At which biaxial strain in the (001) plane does the volume per atom of NaCoF4 (Cmmm) come to 12.609 Å³, within 0.010 Å³? We answered this with PBEsol calculations in GPAW. Only -1.5, -1, -0.5 and 0 % are available as settings for the runs.

A first calculation at -0.5 % yields 12.705 Å³. The current result is too high. Because stretching a crystal usually gives it more volume, the search moved to -1 %, which gave 12.613 Å³. The result is close enough to 12.609 Å³, so no further runs were needed.